**Finding the biaxial strain in the (100) plane at which SiO2 (Pccn) reaches a given minimum direct gap**

The target is a minimum direct gap of 6.41 eV for SiO2 (Pccn), within 0.01 eV, and the setting to find is the biaxial strain in the (100) plane. The runs used r2SCAN in GPAW. Runs are possible only at 0, +1, +2 and +3 %.

At +1 %, the first run gives 6.35 eV. Too low. One point does not tell which way to move, so the next run is at +3 % and gives 6.16 eV. From a straight line through the last two points, the target falls at about +0.4 %. At 0 %, the nearest setting, the result is 6.41 eV. This lies within the tolerance of the target, which ends the search.

Below is each run mentioned so far, in the sequence in which it was carried out.

| strain (%) | minimum direct gap (eV) |
|---|---|
| 1 | 6.35 |
| 3 | 6.16 |
| 0 | 6.41 |